We look for the strain along [001] under uniaxial stress at which InP (zinc blende) has a mean nearest-neighbour distance of 2.554 Å, within 0.001 Å. All runs use SCAN in VASP. Calculations can be run at -3, -1.5, 0, +1.5 and +3 % and at no other settings.

The first run, at -1.5 %, gives 2.544 Å. So far the result is too low, and stretching a crystal usually moves its atoms apart. The search therefore moves to +1.5 %, giving 2.553 Å. The target, 2.554 Å, is met within tolerance. Search complete.